For BaSrF4 (P4/mmm), the static permittivity depends on the biaxial strain in the (100) plane. The aim is a static permittivity of 8.23, within 0.05. We calculate it with PBE in VASP. Calculations are available only at the following settings: -1, 0, +1 and +2 %.

At 0 %, the starting point, the value is 8.50.

The value is above the target. The direction to move is not yet known, so we try −1 %. The result is 8.23.

This is within the tolerance. No further run is needed.